# Finding the biaxial strain in the (001) plane that gives AlP (zinc blende) a chosen volume per atom

I tried to determine the biaxial strain in the (001) plane at which AlP (zinc blende) reaches a volume per atom of 20.44 Å³, allowing a deviation of 0.02 Å³. All runs were done with PBEsol in GPAW 26.7.0. Runs were possible only at -1, -0.5, 0, +0.5 and +1 %, so I had to choose from these values.

My first run, at 0 %, gave 20.53 Å³. Because stretching a crystal usually gives it more volume, and my value was too high, I tried −1 % next and obtained 20.33 Å³.

A straight line through the last two runs reaches the target at about −0.45 %. The nearest setting I could use was −0.5 %, and it gave 20.43 Å³. Because this result is within the tolerance of the target, I did not need any further runs.